### The bulk modulus across crystals that contain zinc and the search for a desired value

There are 11 crystals that contain zinc to choose from, and the aim is a bulk modulus of 42.96 GPa, within 3.00 GPa. Each candidate's bulk modulus is computed separately at the SevenNet-l3i5+D3(BJ) level in SevenNet 0.13.0.

For each candidate the mean nearest-neighbour distance has been computed before, and the results are set out here.

| candidate | mean nearest-neighbour distance (Å) |
|---|---|
| ZnAl2SnO6 (P-3m1) | 1.900 |
| Mg3ZnF8 (Immm) | 2.000 |
| Mg7ZnTeSeS6 (Cm) | 2.443 |
| MgZnHgTe3 (C222_1) | 2.716 |
| Zn5TeSe2S2 (I-4m2) | 2.419 |
| Mg4ZnO5 (R-3m) | 2.104 |
| Zn2Cd5HgSe8 (P3m1) | 2.590 |
| ZnCdSe2 (R3m) | 2.506 |
| Mg3Zn2CdTe6 (Cm) | 2.716 |
| Na2HfZnO4 (C2/m) | 2.172 |
| Mg5Zn3TeSeS6 (Cm) | 2.407 |

Which candidate to try is decided with reference to crystals that contain zinc, for which earlier work shows that a larger mean nearest-neighbour distance is mostly accompanied by a lower bulk modulus. For ZnAl2SnO6, the first crystal calculated, the bulk modulus is 105.73 GPa. The next candidate, Mg5Zn3TeSeS6, has a larger mean nearest-neighbour distance, namely 2.407 Å, since the last result was too high. Its value is 59.04 GPa. Of the candidates not yet calculated, Zn2Cd5HgSe8, with a mean nearest-neighbour distance of 2.590 Å, lies nearest to the linear estimate of 2.582 Å. It gives 51.27 GPa. Being too high, the result points towards a larger mean nearest-neighbour distance. The choice falls on MgZnHgTe3 (2.716 Å), which gives 41.00 GPa. As the value lies within the tolerance of the target, this crystal is the one sought, found after four runs.